At which number of layers does SnO (Pmn2_1) reach an ionisation energy of 5.232 eV, within 0.030 eV? We answer this with LDA calculations in Quantum ESPRESSO. Prior to these calculations, each structure was relaxed using PBE+D3(BJ). The available settings are 1, 2, 3 and 4 layers, and runs are limited to these.

First, at 1 layer: 5.662 eV. Since the opening run used a limiting setting and its value was too high, only one side is left to try. Running 2 layers next gives 5.390 eV. The direction was right, so we push on to 3 layers, which gives 5.218 eV. The target of 5.232 eV is thus met within the tolerance after three runs.